Biaxial strain in the (001) plane as a route to a target mean nearest-neighbour distance in TiTaAl6 (P4/mmm)

At which biaxial strain in the (001) plane does the mean nearest-neighbour distance of TiTaAl6 (P4/mmm) reach 2.7345 Å, within 0.0030 Å? Calculations with PBE in VASP 6.6.1 answer this. Runs could be performed at -1, -0.5, 0, +0.5 and +1 % and at no other settings.

Starting at -1 %, the value obtained is 2.6926 Å. The value so far was too low. Since stretching a crystal usually moves its atoms apart, the next run moved to -0.5 %, which gave 2.7062 Å. The last two runs, joined by a straight line, point to about +0.54 %. The closest available setting, +0.5 %, gives 2.7334 Å. Since this is within the tolerance of the target value, the search was complete after three runs.